Calculations with PBE in the unnamed plane-wave code were run on 14 crystals that contain selenium, one at a time, to find one whose volume per atom reached 22.6 Å³ within 0.7 Å³.

Before the runs, the mean atomic mass of all candidates was available, as follows.

```
candidate     structure  mean atomic mass (u)
WSe3             I4/mmm                   105
Cd2Se5             R-3m                    89
GeSe               Pnma                    76
Si3Se2             R-3c                    48
Zr2SeS2           P-6m2                    65
Cd2Se3             P3m1                    92
Be3Se2O        P6_3/mmc                    33
Cd2Se      antifluorite                   101
TaSe2F           P4/mmm                    89
Mo2Se2S           P-6m2                    76
Ba2SeS           P4/mmm                    96
AlSe             P6/mmm                    53
CsSe          NiAs type                   106
Si4Se3             C2/m                    50
```

Guide for the choice: in earlier results for crystals that contain selenium, those with a higher mean atomic mass mostly also had a larger volume per atom.

First candidate: Cd2Se3. Its volume per atom came out as 32.5 Å³. Too high, so a crystal with a lower mean atomic mass was taken next: AlSe (mean atomic mass 53 u). It gave 19.5 Å³. The last two results, joined by a straight line, placed the target near a mean atomic mass of 62 u. The nearest candidate left, Zr2SeS2 at 65 u, was run next and gave 23.5 Å³. Stopped the search after three runs. The results and the search rule placed the mean atomic mass of the wanted crystal between 53 u and 65 u. No remaining candidate had a mean atomic mass in that range. The closest was Zr2SeS2, with 23.5 Å³.